Strain along [100] under uniaxial stress and the minimum optical phonon frequency of YAsO4 (I4_1/amd): locating a target value

We want the minimum optical phonon frequency of YAsO4 (I4_1/amd) to be 101.4 cm⁻¹, within 0.5 cm⁻¹. The question is which strain along [100] under uniaxial stress gives this. Calculations with PBE in VASP answer it. Calculations are available only at -0.8, 0, +0.8 and +1.6 %.

The first setting is 0 %. The value there is 97.2 cm⁻¹.
This is too low. One run does not show which way to go. So a second run is made at −0.8 %. It gives 93.2 cm⁻¹.
Fit a straight line to the last two points. The target falls at about +0.84 %. So the next run is at +0.8 %. It gives 100.4 cm⁻¹.
Right direction, not far enough. Next is +1.6 %, which gives 102.8 cm⁻¹.
Compare the neighbouring settings +0.8 % and +1.6 %. One result lies above 101.4 cm⁻¹ and one below. Neither is within the tolerance, so no setting fits. The nearer result belongs to +0.8 %: 100.4 cm⁻¹. A straight line between them meets the target at about +1.13 %.